We want the volume per atom of HfTiO4 (I4_1md) to come to 11.573 Å³, within 0.007 Å³, and ask which strain along [001] under uniaxial stress achieves this. The answer comes from r2SCAN calculations in the unnamed plane-wave code. The choice is restricted to 0, +1.2, +2.4 and +3.6 %, since these are the only settings at which a run can be made.

The first run, at +3.6 %, gives 11.618 Å³. So far the value is too high. Physics gives a clear hint here: stretching a crystal usually gives it more volume. Following that hint, we move to +1.2 % and obtain 11.526 Å³. A straight line through the last two runs reaches the target at about +2.4 %. The nearest setting available is +2.4 %, which gives 11.572 Å³. This result lies within the tolerance, which completes the search.

To keep track of the procedure, the table below shows every run in turn, from the first to the last.

| strain (%) | volume per atom (Å³) |
|---|---|
| 3.6 | 11.618 |
| 1.2 | 11.526 |
| 2.4 | 11.572 |